At which biaxial strain in the (001) plane does the density of Si4Ge4SnC (Cm) reach 4.53 g/cm³, within 0.01 g/cm³? Calculations with PET-MAD-S 1.6 in UPET are used to find out. The accessible settings are limited to -0.8, 0, +0.8 and +1.6 %.

A first calculation at 0 % yields 4.48 g/cm³.

So far the result is too low. It is known that stretching a crystal usually lowers its density. The search therefore moves to -0.8 %, which gives 4.53 g/cm³.

This meets the tolerance. The search is complete.